This entry follows a search through 9 crystals that contain sulfur for a minimum direct gap of 2.016 eV, within 0.020 eV. Each candidate is calculated in turn with rSCAN, using GPAW. All geometries were relaxed with HSE06+D3 first, and the values here were calculated on those.

We already have the mean atomic mass for all candidates, as shown here:

```
candidate    structure  mean atomic mass (u)
AlSiPS            P3m1                    30
AlSnPS            P3m1                    52
GaS               R-3m                    51
GaS           P6_3/mmc                    51
Mg2Sc2Te2S3      P-3m1                    54
MoS2          P6_3/mmc                    53
AlGePS            P3m1                    41
Mg2Al2Te2S3      P-3m1                    50
Mg2In2Te2S3      P-3m1                    70
```

The choice is guided by earlier results for crystals that contain sulfur, where the minimum direct gap is mostly smaller when the mean atomic mass is higher.

We start with AlGePS, which gives 2.273 eV. The result is above the target, so the next candidate should have a higher mean atomic mass. Mg2Al2Te2S3, with 50 u, comes out at 3.234 eV. Against the rule of thumb, Mg2Al2Te2S3 moved the result away from the target. The mean atomic mass clearly isn't the whole story, so the search goes on. Since that is too high, we pick Mg2In2Te2S3, whose mean atomic mass is higher at 70 u. Its result is 2.015 eV. That matches the target of 2.016 eV, so the search ends here.